The question here is which strain along [100] under uniaxial stress gives Al3SbAs2 (Imm2) a volume per atom of 24.69 Å³, within 0.01 Å³. We calculate the volume per atom with PET-MAD-S 1.6+D3(BJ), using UPET. We can only run the calculations at 0, +0.8, +1.6 and +2.4 %.

We start at 0 % and obtain 24.60 Å³. The current value is too low, and stretching a crystal usually gives it more volume. The next setting is therefore +0.8 %. It returns 24.69 Å³. Since the value is within the tolerance, the search ends.